We want the pressure at which GaAs (zinc blende) has a mean nearest-neighbour distance of 2.4262 Å, to within 0.0040 Å. The runs below use PET-OMat-S+D3(BJ) in UPET 0.3.1. Only the settings 0, 2, 4, 6 and 8 GPa can be used here, so any value in between has to be judged from these runs.

At 0 GPa, the result is 2.4617 Å. At this point the result is too high. It is known that pressure usually brings the atoms closer together. Following that, the next run uses 2 GPa, and the value there is 2.4385 Å. A straight line through the last two runs reaches the target at about 3.1 GPa. The nearest available setting is 4 GPa, which gives 2.4180 Å. The target of 2.4262 Å is bracketed by 2 GPa and 4 GPa, two neighbouring settings, and no available setting hits it within the tolerance. We report 4 GPa as the closest, at 2.4180 Å. Drawing a straight line between the two results gives a crossing at about 3.2 GPa.